The question here concerns AlGaIn2S6 (P-6m2): what pressure brings its mean nearest-neighbour distance to 2.4141 Å, give or take 0.0010 Å? Calculations with PBEsol, carried out in the unnamed code, provide the answer. Runs can be made at 0, 0.5, 1, 1.5 and 2 GPa, but not at values in between or beyond these.

Starting at 0 GPa, we obtain 2.4294 Å. The result up to this point is too high. It is known that pressure usually brings the atoms closer together, so the setting has to be shifted accordingly, and with 0.5 GPa the calculation gives 2.4243 Å. Drawing a straight line through the two latest results, we expect the target near 1.50 GPa. We therefore run at 1.5 GPa, the closest setting available, and obtain 2.4145 Å. This meets the target of 2.4141 Å within the tolerance, and so the search is finished.